Setting the volume per atom of Pd6Si2Ge (P-6) by varying the strain along [0001] under uniaxial stress

Calculations with PBE in Quantum ESPRESSO are used to find the strain along [0001] under uniaxial stress at which the volume per atom of Pd6Si2Ge (P-6) equals 14.80 Å³ within 0.01 Å³. Runs are restricted to -1, 0, +1 and +2 %, and the search is confined to these settings.

A first run at −1 % yields 14.77 Å³. It is known that stretching a crystal usually gives it more volume. Because the current value is too low, the next run used 0 % and obtained 14.80 Å³. This is within the tolerance. The search is complete after two runs.